The question is which of 13 crystals that contain lutetium comes within 0.30 eV of a band gap of 6.95 eV. Calculations with WC in SIESTA check one candidate at a time. The mean atomic mass of each candidate, known beforehand, appears below.

```
candidate    structure  mean atomic mass (u)
K2LiLuCl6         R-3m                    47
LuScO3            C2/m                    54
Lu2Al3In3         Pmm2                    97
LaLuO3            P3m1                    72
Li2LuYF8           I-4                    36
Lu2Zn3In3         Pmm2                   111
LuAl2      cubic Laves                    76
LuCuS2            P3m1                    76
LuBi         rock salt                   192
LuSc2N3           Immm                    51
LuB2            P6/mmm                    66
LuTaO4           P-4m2                    70
LuTeF             R-3m                   107
```

The choice follows a trend seen in earlier results for crystals that contain lutetium. Those with a higher mean atomic mass mostly have a smaller band gap.

The candidate LuTeF goes first and gives 0.21 eV. The result falls short of the target. We move to a lower mean atomic mass and pick Li2LuYF8 (36 u), which gives 7.56 eV. The last two results, joined by a straight line, call for a mean atomic mass near 42 u. Among the candidates left, K2LiLuCl6 at 47 u comes nearest and gives 4.98 eV. No candidate is left to try in the range that matters. The rule guiding the search, together with the results so far, puts the mean atomic mass of the wanted crystal between 36 u and 47 u. The closest value so far is 7.56 eV, for Li2LuYF8. The search ends here.